# Worked example: searching crystals that contain tantalum for a given formation energy

Problem: which of 13 crystals that contain tantalum has a formation energy of 0.2625 eV/atom, within 0.0400 eV/atom? The formation energy is calculated for one candidate at a time with PET-MAD-S 1.6 in UPET 0.3.1. The candidates, with their known mean atomic mass, are:

| candidate | structure | mean atomic mass (u) |
|---|---|---|
| TaNb5Bi6 | Cm | 158 |
| Ta3Mo5 | Pmmm | 128 |
| TaNbN2 | P3m1 | 75 |
| HfTaV2Si4 | Pmmm | 72 |
| TaNb2Mo3 | P4/mmm | 109 |
| Ta3Nb2Si5 | Immm | 87 |
| TaNbSi4 | P2 | 64 |
| Ta3Nb2C5 | C2/m | 79 |
| TaNb3Bi4 | Pmm2 | 162 |
| TiTa | R-3m | 114 |
| TiTaAl2 | P3m1 | 71 |
| TaSiGe | I4mm | 94 |
| HfTaMo4 | Cmmm | 124 |

Among crystals that contain tantalum, earlier results show that the formation energy is mostly higher where the mean atomic mass is higher. This rule guides the search.

1. To start, we take Ta3Nb2Si5, which gives −0.1463 eV/atom.
2. To bring the value up, the next candidate has a higher mean atomic mass: HfTaMo4 (124 u). It returns −0.1498 eV/atom.
3. Against the rule of thumb, the result for HfTaMo4 moved away from the target, so mean atomic mass is not all that counts. The search continues. As the value falls short of the target, the next candidate should have a higher mean atomic mass. This is TaNb3Bi4, at 162 u, which gives 0.2688 eV/atom.

With this crystal the search ends after three runs.